Target: a mean nearest-neighbour distance of 2.434 Å for Ni (fcc), within 0.001 Å. Variable: thickness of a film with (111) faces. Method: PBEsol in VASP 6.6.1. The available settings are limited to 4, 8, 12 and 16 Å.

Starting at 8 Å, the calculation gives 2.428 Å. Too low. With one run the direction is unknown, so a second run is made at 4 Å: 2.406 Å. The last change took the value away from the target. At 12 Å, on the other side, the result is 2.434 Å. This meets the target of 2.434 Å within tolerance, so no further runs are needed.